### Worked exercise: searching crystals of space group P6_3mc for a given Debye temperature

Our target is a Debye temperature of 140.1 K, with a tolerance of 20.0 K. The candidates are 10 crystals of space group P6_3mc. We compute their Debye temperatures one by one with PET-OMat-S in UPET 0.3.1.

We already know the volume per atom for every candidate from earlier calculations. They are collected in the following table.

```
candidate  volume per atom (Å³)
ZnS                        20.2
Ge3Pb                      28.7
KSnAs                      32.8
K6ZnTe4                    40.3
Cs6ZnSe4                   42.5
Si2GeC3                    11.0
FeBC                        7.8
Ga2InAs3                   25.8
Ga4SbAs3                   25.3
NbSiC2                     12.5
```

Among crystals of space group P6_3mc, a larger volume per atom mostly goes with a lower Debye temperature. This is known from earlier results. It helps us choose the next candidate.

Step 1: calculate FeBC. The result is 746.5 K.

This is too high. So we choose a crystal with a larger volume per atom: KSnAs, with 32.8 Å³. It gives 197.4 K.

That value is too high. A larger volume per atom should help, so we try K6ZnTe4 (40.3 Å³). The result is 147.7 K.

This is within the tolerance. So this crystal is the one we were looking for.